To find the strain along [110] under uniaxial stress at which PdSe2 (Pa-3) attains a mean nearest-neighbour distance of 2.4806 Å, within 0.0006 Å, we performed a series of PET-OMAD-S calculations with UPET. Since runs are possible only at -2.4, -1.6, -0.8 and 0 %, the answer is restricted to these values.

We began at 0 %, where the calculation yields 2.4879 Å. It is known that stretching a crystal usually moves its atoms apart. As the current result was too high, this pointed to −1.6 % as the next setting, and the run there gave 2.4819 Å. The direction of the last step was correct, but its size was insufficient. A run further along, at −2.4 %, gives 2.4789 Å. The target of 2.4806 Å falls between the results obtained at −2.4 % and −1.6 %, which are neighbours among the available settings. Neither result is within the tolerance, however, and the search therefore found no setting. The closest is −1.6 %, which gave 2.4819 Å, while linear interpolation puts the crossing at about −1.95 %.